# Selecting from films that contain lutetium by their ionisation energies

This section searches 10 films that contain lutetium for one with an ionisation energy of 3.38 eV, to within 0.20 eV. Candidates are calculated one at a time with PBE in Quantum ESPRESSO. Earlier calculations provide the mean nearest-neighbour distance of each candidate, and the table below summarises them.

| candidate | crystal structure | film | mean nearest-neighbour distance (Å) |
|---|---|---|---|
| LuTaO4(010) | Pc | 5.1 Å | 1.95 |
| LuYV2O8(100) | I-4m2 | 3.6 Å | 1.80 |
| Lu2Sc3N5(010) | Immm | 9.2 Å | 2.22 |
| Lu2Sc2SO5(001) | – | 12 Å, S at the surface | 2.16 |
| NaLuO2(001) | I4_1/amd | 5.0 Å | 2.17 |
| LuN(001) | rock salt | 9.5 Å | 2.28 |
| LuNbO4(001) | P2/c | 10.5 Å | 1.94 |
| LaLuO3(11-20) | P3m1 | 7.5 Å | 2.17 |
| LuScO3(001) | C2/m | 11.7 Å | 2.10 |
| Lu2Sc2SeO5(001) | – | 12 Å, Se at the surface | 2.17 |

For films that contain lutetium, it is known from earlier results that the mean nearest-neighbour distance and the ionisation energy mostly move in opposite directions: those with a larger mean nearest-neighbour distance tend to have a lower ionisation energy. This served as a guide in choosing. For NaLuO2(001), the first candidate, the ionisation energy is 4.57 eV. As this is above the target, the next candidate is LuN(001), whose mean nearest-neighbour distance of 2.28 Å is larger. Its calculation yields 3.27 eV. At 3.27 eV, LuN(001) falls within the tolerance, and it is taken as the answer. In all, two runs were needed.